### Setting the share of Si replaced by As for a given lattice parameter c of Ti3NbSi8 (Amm2)

For Ti3NbSi8 (Amm2), the share of Si replaced by As is to be found at which the lattice parameter c comes to 13.686 Å, with a tolerance of 0.003 Å. The runs are done with MACE-MPA-0 in MACE 0.3.16. Runs can be performed at the following settings only: 0, 3.12, 6.25 and 12.5 %.

First, 6.25 % is tried. This gives 13.698 Å. This lies above the target. To see which way to go, a second run is made at 0 %, which gives 13.671 Å. The linear estimate from the last two runs is about 3.5 %. At 3.12 %, the closest setting available, 13.685 Å is obtained. With this, the target of 13.686 Å is met within the tolerance, and the search is ended.